The task in this entry is to find, among 15 crystals of four elements, one whose maximum zone-centre phonon frequency without LO shift is 641.4 cm⁻¹ within 20.0 cm⁻¹. Each candidate is calculated separately with SevenNet-l3i5 in SevenNet. For every candidate I already have the mean atomic mass, as the following table shows.

```
candidate   structure  mean atomic mass (u)
Zr3TiS2O6          Pm                    40
Li2BiSbO4        Pmma                    51
Nb2AlCN2         I4mm                    42
AlNiRhIr          R3m                    95
Ca2ZrTiO6        I4/m                    32
TaWSi3Ge         P4mm                    87
Na2ZnGeO4        C2/m                    31
HfTi2VO8         Cmmm                    38
LiGa2CuSe4        I-4                    66
CsLaTi2Te6      P-6m2                   113
YGaRu3Bi        P-6m2                   112
LiVGaS4          Imma                    37
Al2Ga2GeO8         Cm                    30
Eu3In2O5F2     I4/mmm                    67
TiMnZn2O6      P4/mmm                    33
```

In earlier results for crystals of four elements, crystals with a higher mean atomic mass mostly had a lower maximum zone-centre phonon frequency without LO shift. I rely on this when picking the next candidate.

Beginning with Zr3TiS2O6, I get 706.0 cm⁻¹.

Too high. I therefore pick Li2BiSbO4, whose mean atomic mass is higher at 51 u, and obtain 512.4 cm⁻¹.

A straight line through the last two results puts the target at a mean atomic mass of about 44 u. Of the candidates left, Nb2AlCN2 comes nearest with 42 u, and it gives 650.4 cm⁻¹.

This crystal fits 641.4 cm⁻¹, and it ends the search after three runs.